Candidates among crystals that contain phosphorus for a required minimum direct gap

For 11 crystals that contain phosphorus, the minimum direct gap is computed one by one with HISS using the unnamed plane-wave code, until a value of 1.24 eV within 0.10 eV is found. Structural relaxation was carried out in advance with r2SCAN.

The candidates are listed below together with their known mean atomic mass.

| candidate | structure | mean atomic mass (u) |
|---|---|---|
| Ga2PN | Pmn2_1 | 46.11 |
| CdSiP2 | I-42d | 50.61 |
| GaB2P3 | P3m1 | 30.71 |
| In7As6P | R3m | 91.73 |
| MgCdGe2P4 | I-4 | 50.73 |
| Ga6Sb5P | Pmm2 | 88.18 |
| BP | wurtzite | 20.89 |
| MgCdSn2P4 | I-4 | 62.25 |
| CuPN2 | I-42d | 30.63 |
| Ga3InAs2P2 | P3m1 | 66.97 |
| GaIn2As2P | I-4m2 | 80.03 |

In earlier results for crystals that contain phosphorus, the mean atomic mass and the minimum direct gap mostly change in opposite directions: a higher mean atomic mass is accompanied by a smaller minimum direct gap. The choice of candidates follows this trend.

The first crystal calculated is In7As6P, with a minimum direct gap of 0.79 eV. As the value lies below the target, Ga6Sb5P is selected, having a lower mean atomic mass of 88.18 u. It gives 0.99 eV. Since the result is too low, a lower mean atomic mass is required. The candidate GaIn2As2P (80.03 u) gives 1.19 eV. This crystal is accordingly taken as the one that was looked for, and no further crystals are examined.